This search goes through 11 tellurium-doped crystals that contain phosphorus for a substitution energy of 0.756 eV, within 0.050 eV. PET-OMat-S calculations in UPET treat one candidate at a time. Each candidate's distance to the site's neighbours is already known from earlier calculations, as listed below.

| candidate | crystal structure | defect | mean distance to neighbours (Å) |
|---|---|---|---|
| Al3GaSb2AsP | Pm | Te-doped, cell of 32 atoms | 2.76 |
| Ga3SbAsP | P3m1 | Te-doped, cell of 24 atoms | 2.72 |
| AlIn5As2P4 | P3m1 | Te-doped, cell of 48 atoms | 2.87 |
| AlGa5As3P3 | Pm | Te-doped, cell of 24 atoms | 2.68 |
| Ga2In6As7P | Pm | Te-doped, cell of 32 atoms | 2.91 |
| Al3AsP2 | P3m1 | Te-doped, cell of 24 atoms | 2.67 |
| AlGa2AsP2 | P3m1 | Te-doped, cell of 24 atoms | 2.67 |
| Ge2PBr | – | Te-doped, sheet, cell of 32 atoms | 2.69 |
| Pd8PI | P-4 | Te-doped, cell of 40 atoms | 2.59 |
| In2SbP | P3m1 | Te-doped, +0.5% biaxial strain in the (0001) plane, cell of 36 atoms | 2.90 |
| GaP | zinc blende | Te-doped, cell of 32 atoms | 2.68 |

Among tellurium-doped crystals that contain phosphorus, a larger distance to the site's neighbours has mostly gone with a lower substitution energy in earlier results. The choice follows this trend.

First: Te-doped AlIn5As2P4. Result: 0.070 eV.

Since the value is too low, Te-doped Al3GaSb2AsP is tried next for its smaller distance to the site's neighbours of 2.76 Å. It gives -0.207 eV.

Te-doped Al3GaSb2AsP breaks the rule of thumb by moving away from the target. The distance to the site's neighbours is not the only factor. The search continues from here. Since the value is too low, Te-doped Pd8PI is tried next for its smaller distance to the site's neighbours of 2.59 Å. It gives 1.496 eV.

The result exceeds the target, so a crystal with a larger distance to the site's neighbours follows. Te-doped Ga3SbAsP, with 2.72 Å, gives -0.207 eV.

That is too low, so the next candidate has a smaller distance to the site's neighbours: Te-doped Al3AsP2, at 2.67 Å. It gives 0.737 eV.

That matches 0.756 eV within the tolerance. The search stops after five runs.